We ask at which strain along [11-20] under uniaxial stress the volume per atom of BeO (wurtzite) reaches 6.930 Å³, within 0.006 Å³. We answer this with PBEsol calculations in VASP. Calculations are available only at 0, +1, +2 and +3 %.

The first run, at 0 %, gives 6.889 Å³. The current result is too low. It is known that stretching a crystal usually gives it more volume. This points to +1 %, which yields 6.930 Å³. With this result inside the tolerance, the search stops.